## Matching a wanted change in volume per atom for Ga2SbAs (R3m) by adjusting the pressure

We want the pressure at which Ga2SbAs (R3m) has a change in volume per atom of -4.544 %, to within 0.300 %. The runs use PBEsol in VASP. The available settings are 1.5, 3, 4.5 and 6 GPa. There are no runs at any other setting.

The first calculation, at 1.5 GPa, yields -2.402 %. Too high at an extreme setting means the search can only move one way. The next run uses 4.5 GPa and returns -6.388 %. On a straight line through the last two results, the target sits at about 3.1 GPa. At 3 GPa, the nearest setting, we get -4.509 %. That is within the tolerance, so the search stops here.